At which biaxial strain in the (0001) plane does the mean nearest-neighbour distance of W2TeSe2S (P3m1) come to 2.5462 Å, within 0.0008 Å? We answer this with rev-vdW-DF2 calculations in VASP. Calculations are available only at -0.8, 0, +0.8 and +1.6 %.

The calculation at 0 %, the starting point, gives 2.5407 Å. It is known that stretching a crystal usually moves its atoms apart. As the result was too low, the search moved to +1.6 % and obtained 2.5511 Å.

Drawing a straight line through the last two results gives about +0.85 % for the target. At +0.8 %, the nearest setting available, the result is 2.5457 Å. The target of 2.5462 Å is thus met within the tolerance, and the search stops here.